Goal: which of 9 crystals of space group I-4m2 that contain sulfur has a band gap of 1.5 eV, within 0.1 eV? Band gap calculated one candidate at a time, with WC in SIESTA. The table lists the formation energy for each candidate. These values come from earlier calculations.

| candidate | formation energy (eV/atom) |
|---|---|
| Hg5Se4S | −0.27 |
| MgCu2SeS2 | −0.49 |
| Cd3TeS2 | −0.51 |
| Zn5Se4S | −0.62 |
| MgZn2S3 | −1.03 |
| Cd5Se4S | −0.58 |
| Mg5Se4S | −1.31 |
| MgCd2SeS2 | −0.89 |
| Hg3TeS2 | −0.23 |

Earlier results on crystals of space group I-4m2 that contain sulfur: as the formation energy rises, the band gap mostly falls. A higher formation energy usually means a smaller band gap. This guides which candidate to try.

Started with MgZn2S3. Got 2.5 eV.

Too high. Next comes Zn5Se4S, whose formation energy is higher at −0.62 eV/atom. Its result is 1.4 eV.

This crystal is the one we wanted. Search done after two runs.